For Ta3N5 (Imm2), we look for the biaxial strain in the (001) plane that brings the density to 11.907 g/cm³, within 0.050 g/cm³. Each setting is calculated with LDA, using VASP 6.6.1. Possible runs are restricted to the settings -3, -1.5, 0, +1.5 and +3 %.

Starting at 0 %, the value comes out as 11.369 g/cm³. Current value: too low. Because stretching a crystal usually lowers its density, the search moves toward -3 %. Result: 11.884 g/cm³. The run at -3 % gives 11.884 g/cm³, close enough to 11.907 g/cm³. The search is finished after two runs.